For GaCuSe2 (I-42d), we vary the biaxial strain in the (110) plane until the density matches 5.51 g/cm³ to within 0.01 g/cm³, calculated with PBEsol in GPAW. Runs can be carried out only at -1.6, -0.8, 0, +0.8 and +1.6 %, with no intermediate settings.

The first run, at 0 %, gives 5.57 g/cm³.

The value obtained so far is too high. It is known that stretching a crystal usually lowers its density, so the search moves to +0.8 % and obtains 5.51 g/cm³.

This lies within the tolerance, and the search ends after two runs.